The task: find one of 15 crystals of space group P2/c whose formation energy is −0.54 eV/atom, within 0.10 eV/atom. We calculate candidates one by one with PBEsol in VASP 6.6.1.

The table below shows the volume per atom for each candidate, taken from earlier calculations.

```
candidate  volume per atom (Å³)
ZnWSe4                   21.881
HfTiSi4                  14.810
MnWO4                    11.224
ZnWS4                    20.388
ZnWO4                    10.965
Si4SnC                   17.772
Na3BiO4                  13.141
BiSb                     32.359
NdTaO4                   12.930
ZrVSi4                   14.385
GdTaO4                   12.460
AlAgMo2O8                11.196
LiGaSeS                  17.450
HfNiSi4                  14.605
MgWS4                    19.972
```

We draw on earlier results for crystals of space group P2/c. In these, a larger volume per atom mostly means a higher formation energy. That steers the choice.

The search begins with HfNiSi4, at a formation energy of −0.33 eV/atom. This is too high. So we pick a crystal with a smaller volume per atom: Na3BiO4, with 13.141 Å³. It gives −1.45 eV/atom. A straight line through the last two results puts the target at a volume per atom of about 14.331 Å³. ZrVSi4 comes nearest among those left, with 14.385 Å³. It gives −0.56 eV/atom. So this crystal is the one we want. The search ends.